Among 11 crystals of space group P-6m2, we look for a density of 4.0 g/cm³, within 0.4 g/cm³, and run PBE in the unnamed code on one candidate at a time.

For every candidate, we know the mean atomic mass in advance, as the table shows.

| candidate | mean atomic mass (u) |
|---|---|
| Sc2BP3 | 32.27 |
| Hf4Al3Cl | 103.79 |
| Zr2Br3Cl | 76.27 |
| TiW3 | 149.85 |
| Lu2ScN3 | 72.82 |
| Pt3Ge2 | 146.10 |
| Al2B2As | 30.10 |
| Ta2Bi2O | 159.17 |
| NaCuH2 | 22.14 |
| Ti2OsB2 | 61.52 |
| BaZrO3 | 55.31 |

The choice follows a trend in earlier results for crystals of space group P-6m2: a higher mean atomic mass usually comes with a higher density.

Hf4Al3Cl comes first and gives 5.9 g/cm³.

The result exceeds the target. We therefore pick Lu2ScN3, whose mean atomic mass is lower at 72.82 u, and obtain 7.7 g/cm³.

Contrary to the rule of thumb, Lu2ScN3 takes the value further from the target. The mean atomic mass alone does not decide the outcome, and we continue. Since the value lies above the target, we choose a lower mean atomic mass and calculate Sc2BP3 (32.27 u), which gives 2.3 g/cm³.

A linear estimate from the last two results suggests a mean atomic mass of about 45.04 u. Among those left, BaZrO3 is closest with 55.31 u. Its result is 3.9 g/cm³.

This crystal is the one the search looks for, so it ends here.